**Tuning the lattice parameter a of KZnF3 (cubic perovskite) by pressure**

This page records a search for the pressure that brings the lattice parameter a of KZnF3 (cubic perovskite) to 4.00 Å (tolerance 0.01 Å), using PET-MAD-S 1.6 as implemented in UPET 0.3.1. Calculations are available only at 0, 3, 6 and 12 GPa.

The search begins at 12 GPa, where the result is 3.90 Å.

The result up to this point is too low. Given that pressure usually shortens the lattice parameters, the setting 6 GPa is taken next, and it gives 3.96 Å.

The last two runs, joined by a straight line, point to approximately 2.0 GPa. At 3 GPa, the closest available setting, the value is 4.00 Å.

As this lies within the tolerance around the target value, 4.00 Å, the search stops here after three runs.

The table below lists each run described above, in the sequence in which it was performed.

| pressure (GPa) | a (Å) |
|---|---|
| 12 | 3.90 |
| 6 | 3.96 |
| 3 | 4.00 |